For Ba2Tl2CuO6 (I4/mmm), the question is which biaxial strain in the (100) plane brings the mean nearest-neighbour distance to 2.1191 Å, within 0.0007 Å. This is answered by calculations with PET-OMAD-S in UPET. Runs are limited to -1.5, 0, +1.5 and +3 %, and no intermediate settings are available.

The first run, at 0 %, gives 2.1160 Å. So far the value is too low. It is known that stretching a crystal usually moves its atoms apart. The search therefore moves to +1.5 %, which gives 2.1169 Å. This step went the right way without reaching the target. Continuing in the same direction to +3 % gives 2.1191 Å. The target value is thus reached within the tolerance, and the search ends at this point.